### Volume per atom of HfTiO4 (P2/c) as a function of strain along [001] under uniaxial stress

At which strain along [001] under uniaxial stress does the volume per atom of HfTiO4 (P2/c) reach 11.31 Å³, within 0.01 Å³? Calculations with PBE in VASP answer this. The data set covers -1, -0.5, 0, +0.5 and +1 % and no other settings.

At 0 %, the first run gives 11.34 Å³.

Because stretching a crystal usually gives it more volume, a value that is too high calls for a move to -0.5 %. The run with -0.5 % gives 11.31 Å³.

This matches the target of 11.31 Å³ within the tolerance. The search stops after two runs.